# The band gap of SiO2 (rutile) as a function of shear strain between [001] and [110]

This search seeks the shear strain between [001] and [110] for which SiO2 (rutile) has a band gap of 5.53 eV, with a tolerance of 0.01 eV. Each run is an LDA calculation performed in GPAW 26.7.0. Calculations are available only at the following settings: 0, +2.25, +4.5 and +6.75 %.

The first run, at +6.75 %, gives 5.47 eV.
The first run used the extreme setting, and the value it gave is too low. Only settings on one side of the range remain, so +2.25 % is tried next. It gives 5.57 eV.
A linear estimate from the two latest runs gives approximately +4.0 %. The nearest available setting is +4.5 %, where the result is 5.53 eV.
This value satisfies the tolerance, and the search therefore ends.